The aim here is to find, among 14 sheets that contain tellurium, one with a minimum direct gap of 0.980 eV to within 0.070 eV. Each candidate gets its own rev-vdW-DF2 calculation in VASP, one after the other.

We already have the mean nearest-neighbour distance for all candidates from earlier work, as follows.

| candidate | form | mean nearest-neighbour distance (Å) |
|---|---|---|
| SnSb2Te2Se2 | single layer | 2.942 |
| W3TeSe2S3 | single layer | 2.484 |
| BiSbTeSe2 | 2 layers | 2.923 |
| Ge2Sn2TeS3 | 2 layers | 2.573 |
| CdPTe3 | single layer | 2.543 |
| WMoTe2Se2 | single layer | 2.602 |
| InSnBiTe4 | single layer | 3.056 |
| SnBiSbTe4 | turned 180°, Te over a deeper Te | 3.096 |
| BiSbTe2S | single layer | 2.895 |
| Hg4TeSO8 | single layer | 1.824 |
| BiSb3Te2Se4 | single layer | 2.861 |
| CdMoTeO6 | single layer | 1.878 |
| SnSb2Te4 | parallel, Te over Sb | 3.076 |
| BiTeCl | 3 layers | 2.981 |

Earlier results for sheets that contain tellurium show that those with a larger mean nearest-neighbour distance mostly have a smaller minimum direct gap. We use this to guide the choice.

We began with BiSbTeSe2, whose minimum direct gap comes out at 0.567 eV. To bring the value up to the target, we chose a crystal with a smaller mean nearest-neighbour distance, namely WMoTe2Se2 at 2.602 Å. The result is 1.278 eV. From the last two points, a straight line suggests a mean nearest-neighbour distance of about 2.737 Å. We picked BiSb3Te2Se4, the closest remaining candidate at 2.861 Å, and got 1.118 eV. The value is too high, so we went for BiSbTe2S, which has a larger mean nearest-neighbour distance of 2.895 Å. It gives 1.072 eV. We are stopping the search at this point. Based on what we have computed and on the rule we followed, the wanted mean nearest-neighbour distance lies somewhere between 2.895 Å and 2.923 Å. None of the candidates still untried sits in that interval. For the record, BiSbTe2S's value of 1.072 eV was the closest we got.